## Search for a specific longitudinal speed of sound among crystals that contain platinum

To find a longitudinal speed of sound of 5.124 km/s, within 0.060 km/s, among 16 crystals that contain platinum, I ran SevenNet-l3i5 calculations in SevenNet for one candidate after another.

Below, the candidates are listed with their mean atomic mass, known in advance.

```
candidate      structure  mean atomic mass (u)
AlPt2           P6_3/mmc                139.05
CoPtSi      half-Heusler                 94.03
AuPt             WC type                196.03
AuPt                R-3m                196.03
Cu2Pt2Te3S        I4/mmm                116.51
MnPd9Pt2           P-3m1                116.91
Hf2CuPt           P4/mmm                153.90
Nb6InPt            P-4m2                108.42
NbPt8             I4/mmm                183.73
MnFeNiPt            Pmmm                 91.14
PtW                 Pmma                189.46
MnFeCoPt            Pmmm                 91.20
CuPtIrRu            P4mm                137.98
NiPt2Ir2            C2/m                166.66
Ni5Pt               C2/m                 81.42
Co2NiPtSi8           R3m                 49.69
```

For crystals that contain platinum, previous results indicate that the mean atomic mass and the longitudinal speed of sound tend to move in opposite directions: where the mean atomic mass is higher, the longitudinal speed of sound is mostly lower. This informs the order of candidates.

For the first candidate, MnFeNiPt, the longitudinal speed of sound comes out as 4.390 km/s. Too low, so Co2NiPtSi8 was next, as its mean atomic mass of 49.69 u is lower. The result was 5.684 km/s. A linear estimate from the last two points places the target near a mean atomic mass of 67.63 u. The closest remaining candidate is Ni5Pt, at 81.42 u, which yielded 5.139 km/s. This crystal is therefore the one that was sought.